# Finding the biaxial strain in its plane that gives ZrHfTaS6 (single layer) a chosen mean nearest-neighbour distance

Which biaxial strain in its plane gives ZrHfTaS6 (single layer) a mean nearest-neighbour distance of 2.516 Å within 0.001 Å? Runs with r2SCAN in VASP answer this. Runs are possible only at -1.2, 0, +1.2 and +2.4 %.

Run 1 at 0 %: 2.500 Å. Current value: too low. Because stretching a crystal usually moves its atoms apart, the search moves to +2.4 % and obtains 2.516 Å. The search is complete after two runs, as this result lies within tolerance.